Finding the strain along [001] under uniaxial stress that gives BaTiO3 (P4mm) the wanted mean nearest-neighbour distance

I looked for the strain along [001] under uniaxial stress at which BaTiO3 (P4mm) has a mean nearest-neighbour distance of 2.1036 Å, within 0.0005 Å. The runs used PBE in VASP. We can only run it at -3, -2, -1 and 0 %.

I started at −2 %. That gave 2.0996 Å. That was below the target, and one run can't show the direction. A second run at 0 % gave 2.0934 Å. A linear estimate from the last two runs puts the target near −3.3 %. I used −3 %, the closest setting available. The result was 2.1033 Å. So −3 % does it, with 2.1033 Å. In total I needed three runs.